Na3Sb (P6_3/mmc): setting the mean nearest-neighbour distance by changing the share of Na replaced by K

At which share of Na replaced by K does the mean nearest-neighbour distance of Na3Sb (P6_3/mmc) reach 3.287 Å, within 0.020 Å? Calculations with MS2 in VASP answer this. Only the values 0, 66.7, 83.3 and 100 % can be sampled in the calculations.

We start at 83.3 %. The result is 3.404 Å. The value is too high. A second run, at 0 %, is needed to see which way to go. It gives 3.080 Å.

The last two runs, joined by a straight line, point to about 53 %. At 66.7 %, the nearest available setting, the result is 3.299 Å. This result lies close enough to the target of 3.287 Å. The search stops after three runs.